## Searching crystals that contain palladium for a target density

Calculations with rev-vdW-DF2 in VASP are run on one candidate at a time to find which of 11 crystals that contain palladium has a density of 11.9 g/cm³, within 0.2 g/cm³.

Before any calculation of the target property, the mean atomic mass of every candidate was already available, as listed below.

| candidate | mean atomic mass (u) |
|---|---|
| PdSe2 (CdI2 type) | 88 |
| PdReSe2S2 (P3m1) | 86 |
| Pd2Si (P6_3/mmc) | 80 |
| AuPd2 (fluorite) | 137 |
| PdSe2O5 (C2/c) | 43 |
| TiPdTe4 (P-3m1) | 111 |
| PdBr2 (C2/c) | 89 |
| TiPd4Te6Se4 (P3m1) | 104 |
| LaAl3Pd (I4mm) | 65 |
| PdTeSe (P3m1) | 104 |
| HfPdSe4 (P2/m) | 100 |

In earlier results for crystals that contain palladium, a higher density mostly appears together with a higher mean atomic mass, and the search used this relation to decide which candidates to calculate.

The search begins with PdTeSe, and the calculation gives 7.8 g/cm³.

The result is too low. A crystal with a higher mean atomic mass is chosen next, namely AuPd2, with 137 u, and the calculation gives 11.9 g/cm³.

This crystal is therefore the one the search was looking for, found after two runs.